**Crystals of three elements screened for a given shear modulus**

We searched 12 crystals of three elements for one with a shear modulus of 165.6 GPa, within 2.0 GPa, calculating the shear modulus of each candidate in turn with PET-OMAD-S in UPET 0.3.1.

For each candidate, the mean nearest-neighbour distance was available from previous calculations. These values are listed here.

| candidate | structure | mean nearest-neighbour distance (Å) |
|---|---|---|
| GeSn4C3 | Amm2 | 2.2476 |
| Ga5AsP4 | I-4m2 | 2.3670 |
| ScBN2 | P4/mmm | 2.0876 |
| KNa5Sb2 | P3m1 | 3.1585 |
| Cd3Te2S | I-4m2 | 2.6825 |
| SrHCl | P4/nmm | 2.6504 |
| Si7GeSn2 | R3m | 2.3972 |
| KAg3Cl4 | Pm-3m | 2.8104 |
| Al3Cu3Ir2 | P3m1 | 2.4692 |
| CdHgP4 | F222 | 2.3331 |
| Nb4W2C3 | C2/m | 2.1469 |
| MgHg2Se3 | Immm | 2.7646 |

The choice of the next candidate followed earlier results for crystals of three elements, in which a larger mean nearest-neighbour distance was mostly accompanied by a lower shear modulus.

The calculation for the first candidate, Cd3Te2S, gave 13.9 GPa.

With the result too low, we chose ScBN2, whose mean nearest-neighbour distance of 2.0876 Å was smaller. Its calculation gave 166.5 GPa.

This was the crystal in question, found after two runs.